Goal: find the thickness of a film with (111) faces at which the surface energy of Co (fcc) reaches 2.441 J/m², within 0.004 J/m². Calculations with PBEsol in GPAW answer this. The settings open to us are limited to 6, 10, 14 and 18 Å.

At 10 Å the result is 2.484 J/m². The result lies above the target, so a second run at 18 Å is needed to find the direction. It gives 2.440 J/m². Close enough to 2.441 J/m², and the search stops here.